I wanted to know at which share of As replaced by Sb the mean nearest-neighbour distance of Al2AsP (R3m) would come to 2.403 Å, within 0.003 Å. This was worked out with SevenNet-l3i5 calculations in SevenNet. Because runs were possible at 0, 25, 50, 75 and 100 % only, the search was restricted to this set of settings.

The first setting tried was 75 %, and the result was 2.455 Å. The value was above the target. Since one run could not show the direction, a second run was made at 25 %, which gave 2.420 Å. From a straight line through the two most recent runs, the target lay at about 1 %. The next run was made at 0 %, the nearest available setting, and gave 2.404 Å. Since this lay within the tolerance, no further runs were needed, and three runs had been made in total.